# Setting the lattice parameter c of Ba2ZrTiSe6 (P-3m1) by adjusting the pressure

This search targets a lattice parameter c of 5.948 Å (within 0.008 Å) for Ba2ZrTiSe6 (P-3m1) by varying the pressure. All runs use PBEsol in VASP. Only the settings 0, 1.5, 3 and 4.5 GPa could be computed, so the answer has to be chosen from among them.

I start at 0 GPa and obtain 6.118 Å. At this point my result was too high. It is known that pressure usually shortens the lattice parameters, so the next setting I chose was 3 GPa, and it yielded 5.998 Å.

Following a straight line through the last two runs, the target should lie near 4.2 GPa. The nearest available setting, 4.5 GPa, gives 5.950 Å. This matches the target of 5.948 Å within the tolerance, so I stopped the search after three runs.

The table below lists all runs described above, in the order in which I performed them.

```
pressure (GPa)  c (Å)
0               6.118
3               5.998
4.5             5.950
```